Which of 13 sheets that contain selenium has an energy above the bulk of 0.34 J/m², within 0.01 J/m²? We calculate the energy above the bulk one candidate at a time with PBE+D3(BJ) in CP2K 2026.2. For each candidate, the mean nearest-neighbour distance from earlier calculations is as follows.

\begin{tabular}{lrr}
\hline
candidate & form & mean nearest-neighbour distance (Å) \\
\hline
GaSe & single layer & 2.46 \\
Sb2TeSe2 & single layer & 2.89 \\
BiSbSe3 & single layer & 2.87 \\
GaSbTeSe2 & single layer & 2.77 \\
Al2TeSe & single layer & 2.55 \\
GeSeS & 3 layers & 2.49 \\
BiSb3Te2Se4 & 2 layers & 2.87 \\
SnSeS & 3 layers & 2.66 \\
SnSe2 & 2 layers & 2.75 \\
GeSn2Se6 & 2 layers & 2.65 \\
GeSnSe4 & 2 layers & 2.63 \\
Sb2Se3 & 3 layers & 2.85 \\
BiSbTe2Se & 3 layers & 3.02 \\
\hline
\end{tabular}

Among sheets that contain selenium, a larger mean nearest-neighbour distance has mostly gone with a higher energy above the bulk in earlier results, and the search uses this as a guide.

First up is Sb2TeSe2: 0.51 J/m². Above target, so we choose a smaller mean nearest-neighbour distance. GaSe (2.46 Å) gives 0.31 J/m². The value lies below the target. Next is Al2TeSe, whose mean nearest-neighbour distance of 2.55 Å is larger, and it gives 0.34 J/m². That matches the target of 0.34 J/m², and the search among crystals stops here.